The task is to find which of 12 films with (010) faces has an ionisation energy of 3.44 eV, within 0.10 eV. The ionisation energy is calculated for one candidate at a time with PBEsol in the unnamed code.

The band gap of each candidate is known from earlier calculations and is listed below.

| candidate | crystal structure | film | band gap (eV) |
|---|---|---|---|
| AlGa2In2P5(010) | Cm | 4.0 Å | 1.8 |
| CdGeN2(010) | – | 14 Å, Cd at the surface | 1.0 |
| AlGaIn3As5(010) | Cm | 4.2 Å | 1.6 |
| Y2Hf2O7(010) | C2/m | 14.1 Å | 3.6 |
| Sc3GaIn2N6(010) | C2/m | 14.4 Å | 0.7 |
| ZnBe2CdTe3Se(010) | Cm | 10.3 Å | 1.9 |
| Ga3InSb2AsP(010) | Cm | 8.4 Å | 0.9 |
| MgZn3O4(010) | Cm | 6.5 Å | 1.8 |
| LaTaO4(010) | P2/c | 17.0 Å | 3.8 |
| YNbO4(010) | C2/c | 10.9 Å | 3.4 |
| Sc4AlInN6(010) | C2/m | 14.0 Å | 0.5 |
| ZnSnAsP(010) | Cc | 4.1 Å | 0.9 |

For films with (010) faces, earlier results indicate that the ionisation energy is mostly higher where the band gap is larger. This trend is used to select the next candidate. Starting with YNbO4(010), the calculated ionisation energy is 7.11 eV. As the result lies above the target, Sc4AlInN6(010) is chosen next for its smaller band gap of 0.5 eV. It yields 3.47 eV. The result agrees with the target of 3.44 eV within the tolerance, and this crystal is therefore the one that was sought.